**Finding a target bulk modulus among crystals of space group P-6m2**

The task: find, among 13 crystals of space group P-6m2, a crystal whose bulk modulus is 248.3 GPa, within 5.0 GPa. Each candidate gets its own PET-OMAD-S calculation in UPET.

The table lists the volume per atom of every candidate, taken from earlier calculations.

```
candidate  volume per atom (Å³)
Al6RhIr                  14.256
CuRu3                    13.034
ZrTaCu2                  15.845
TaNb4CN4                 10.784
HfTi2NbN4                10.100
HfRuWC                   13.563
Ga2CuSiN4                10.311
Nb4SeS3                  15.716
Zr5MoN6                  11.359
Cu3AuSn4                 19.259
TaNb3C4                  12.933
Zr3HfN4                  11.632
TiWSi2                   14.611
```

Earlier results for crystals of space group P-6m2 show that those with a larger volume per atom mostly have a lower bulk modulus. We use this to guide the choice. We begin the search with Cu3AuSn4 and obtain 84.7 GPa. That is too low, so we turn to a crystal with a smaller volume per atom: Zr3HfN4, with 11.632 Å³. It gives 230.2 GPa. We fit a straight line to the last two results and read off a volume per atom of about 10.683 Å³. Next is TaNb4CN4, whose volume per atom of 10.784 Å³ is closest. It gives 293.1 GPa. Joining the last two results with a straight line, we expect the target near a volume per atom of 11.388 Å³. The nearest candidate left is Zr5MoN6, with 11.359 Å³. It yields 245.0 GPa. So this is the crystal we want. The search takes four runs in total.